At which share of Al replaced by Zn does the lattice parameter c of Al2Cu (CdI2 type) come to 6.1772 Å, within 0.0030 Å? We answer this with calculations using PBEsol in GPAW. We restrict the calculations to the settings 0, 5.56, 12.5 and 25 %, since the setup admits no others.

At 25 %, the first calculation yields 6.2061 Å. The first run uses the outermost setting and returns a value that is too high, so every remaining candidate lies on one side of it. The next run uses 5.56 % and gives 6.1555 Å.

A straight line through the last two runs reaches the target at about 13.9 %. The nearest available setting is 12.5 %, and it gives 6.1777 Å. That meets the tolerance, so no further run is needed.